### Share of Hf replaced by Ta and the lattice parameter a of HfC (zinc blende)

This search determines the share of Hf replaced by Ta that brings the lattice parameter a of HfC (zinc blende) to 4.7969 Å (tolerance 0.0100 Å). Each run is a PBEsol calculation in Quantum ESPRESSO. Runs are available only at 0, 25, 50, 75 and 100 %.

The search starts at 25 %, where the value is 4.9418 Å.
Above target. A second point at 0 % is needed to see the direction and gives 4.9997 Å.
The step went the wrong way. At 75 %, on the other side, the result is 4.8375 Å.
A straight line through the last two runs reaches the target at about 94 %. The nearest available setting, 100 %, gives 4.7903 Å.
This meets the target of 4.7969 Å within the allowed deviation. No further runs are needed.